I want to find the biaxial strain in the (0001) plane at which the band gap of GaInN2 (R-3m) reaches 0.59 eV, within 0.01 eV, using PBEsol calculations in Quantum ESPRESSO. For this, I am restricted to runs at -3.6, -2.4, -1.2 and 0 %.

First setting tried: −2.4 %. Result: 0.63 eV. Above target. One run is not enough to choose a direction, so next is −1.2 %, giving 0.59 eV. Done. −1.2 % gives 0.59 eV, close enough to 0.59 eV.